Search among crystals that contain selenium for a target mean nearest-neighbour distance

Candidates are taken from 16 crystals that contain selenium and calculated one by one with UPET at the PET-MAD-S 1.6+D3(BJ) level, until one has a mean nearest-neighbour distance within 0.02 Å of 2.73 Å. The following table lists the known mean atomic mass of each candidate.

```
candidate,structure,mean atomic mass (u)
Mo2TeSe3,Pmc2_1,92.74
Mg3CdSe4,Cm,62.65
ScSb3Te4Se2,Pm,107.86
SiSe2,I-42d,62.01
Al2Cu2SeS3,C2,44.53
MgSe,P4_2/mnm,51.64
Bi3SbTeSe3S2,Cm,117.73
GaIn3TeSe3,P3m1,97.34
Sb4Se3S3,P2/m,82.01
Mo4Se3S5,P3m1,65.08
Mg3TeSeS,P3m1,51.92
PtSnSe2S2,Pm,89.31
CdPbSe2,P3m1,119.39
InSbTe2Se,R3m,114.15
Mg2SeS,P-4m2,39.91
Zn2GeSe2S2,P-42m,60.78
```

Trend used for selection, valid for crystals that contain selenium: a higher mean atomic mass usually goes with a larger mean nearest-neighbour distance, according to earlier results.

First calculated: SiSe2, with a mean nearest-neighbour distance of 2.29 Å. Since the value is below the target, CdPbSe2 is chosen for its higher mean atomic mass (119.39 u). Result: 2.72 Å. This is the crystal being searched for, and the search ends.